### Tuning the lattice parameter a of LaYO3 (P3m1) by pressure

At which pressure does LaYO3 (P3m1) have a lattice parameter a of 3.705 Å, to within 0.004 Å? We address this with PBEsol calculations in Quantum ESPRESSO 7.5. The set of possible settings was limited to 0, 5, 10 and 20 GPa.

We begin at 0 GPa. The result is 3.782 Å. The result so far is too high. It is known that pressure usually shortens the lattice parameters. The next run therefore uses 5 GPa. It gives 3.756 Å.

A straight line through the last two runs reaches the target at about 14.8 GPa. The nearest available setting is 10 GPa. It gives 3.735 Å. The last two runs suggest, on a straight line, a setting of about 17.1 GPa. The closest available choice is 20 GPa, which gives 3.702 Å. This value meets the target of 3.705 Å within the tolerance. The search is complete.